Using r2SCAN+D3(BJ)-ATM in the unnamed code, we look for the biaxial strain in the (001) plane at which ZrTi3O8 (Pm) reaches a minimum direct gap of 3.671 eV, allowing 0.006 eV either way. Before these calculations, all structures were relaxed with r2SCAN. The available settings are -2.4, -1.6, -0.8 and 0 %, and no others can be run.

The first result, at 0 %, is 3.622 eV. The first run already used the setting at one end of the range, and the result came out too low. That leaves only the settings on one side, so the next run uses -1.6 %, which gives 3.721 eV. A straight line through the last two runs reaches the target at about -0.79 %. The nearest available setting is -0.8 %, which gives 3.671 eV. This is close enough to the target of 3.671 eV, which ends the search after three runs.